The strain along a shortest lattice vector under uniaxial stress at which InS (single layer) reaches a given minimum direct gap

The question here is what strain along a shortest lattice vector under uniaxial stress brings the minimum direct gap of InS (single layer) to 2.17 eV, within 0.02 eV. Runs with PBE+D3(BJ)+SOC in SIESTA 5.4.2 are used to find it. The settings covered by the runs are -2.4, -1.2, 0, +1.2 and +2.4 %. No other settings can be checked with this data.

The first run, at -1.2 %, gives 2.11 eV. Since the value is too low and the direction is not yet known, a second run is made at +1.2 %. The result is 1.95 eV. The last two runs define a straight line that meets the target at about -2.1 %. The nearest setting available is -2.4 %, where the calculation gives 2.18 eV. The result is within the tolerance, so the search stops here.

The following table gives each of these runs in turn, in the same order as they were carried out.

```
strain (%)  minimum direct gap (eV)
-1.2                           2.11
1.2                            1.95
-2.4                           2.18
```